We search for the thickness of a film with (101) faces at which the minimum direct gap of Mg4SiGe (P4/mmm) reaches 0.64 eV within 0.01 eV, computing each run with LDA in the unnamed code. Runs are possible only at 3.6, 7.2, 10.9 and 14.5 Å, and the search therefore stays within this set.

Starting at 10.9 Å, we find 0.46 eV. Too low. A single run gives no direction, so we add a run at 3.6 Å, which yields 0.68 eV.

The runs at 3.6 Å and 10.9 Å enclose the target. We place the next run at 7.2 Å and get 0.65 eV. This is close enough to the target of 0.64 eV, and the protocol ends after three runs.